We have been working through 11 crystals of space group R-3m that contain bromine to find one with a band gap of 2.969 eV, within 0.100 eV, by calculating the band gap of each candidate in turn with PBE in FLEUR. All calculations start from structures that had previously been relaxed with PBEsol. The table below gives the mean atomic mass of each candidate, which was known before the search began.

```
candidate     mean atomic mass (u)
NaAgBr2                         73
Na5BrCl4                        34
Ga2SbBr                         85
Li3AgBr4                        56
Li5BrCl4                        26
K5BrCl4                         42
K2BrCl                          48
Na2BrF                          36
In2BrCl                         86
Cs2Pb2Br3Cl3                   103
Tl2BrCl                        131
```

For crystals of space group R-3m that contain bromine, previous results indicate that the band gap tends to be smaller where the mean atomic mass is higher, and the choice of the next candidate followed this trend.

Our starting point was Ga2SbBr, for which the calculation gave 0.000 eV.

Since the value lay below the target, the next candidate was Li5BrCl4, which has a lower mean atomic mass of 26 u, and its calculation returned 5.282 eV.

That was higher than wanted, so the search continued with NaAgBr2, which has a higher mean atomic mass at 73 u. Its result was 2.154 eV.

From a linear estimate based on the last two results we expected the target near a mean atomic mass of 61 u, so we took Li3AgBr4, the closest remaining candidate at 56 u, and obtained 3.036 eV.

This is the crystal that was sought, so the search ended here after four runs.